Here there are 11 crystals of space group P4/mmm that contain oxygen, and the goal is the one whose mean nearest-neighbour distance comes to 2.24 Å, within 0.01 Å. Each candidate is calculated separately with r2SCAN, using VASP. For every candidate the mean atomic mass is already known, and here it is:

```
candidate   mean atomic mass (u)
Ca2InSbO6                  41.27
Cs2CaV4O12                 36.93
SrCaZr2O6                  40.61
Sr3Hf2NbO9                 57.12
SrHfAl2O6                  41.61
BaHfFe2O6                  52.35
SrPdO2                     56.51
Ba3Hf2TiO9                 64.06
ZrHf2Pb3O9                 80.92
FePbO2                     73.76
CsNb2InO7                  49.59
```

So, going by earlier results for crystals of space group P4/mmm that contain oxygen, a higher mean atomic mass mostly means a larger mean nearest-neighbour distance, and that is how the candidate is chosen. Our first pick is Ba3Hf2TiO9. It comes out at 2.20 Å. We're below the target, so we pick FePbO2, whose mean atomic mass of 73.76 u is higher. That gives 2.15 Å. The result for FePbO2 moved away from the target, against the rule of thumb, so the mean atomic mass isn't the whole story. Still, the search goes on. Since that is too low, ZrHf2Pb3O9, with a higher mean atomic mass of 80.92 u, is next. Result: 2.23 Å. This is the one we wanted, and the search ends after three runs.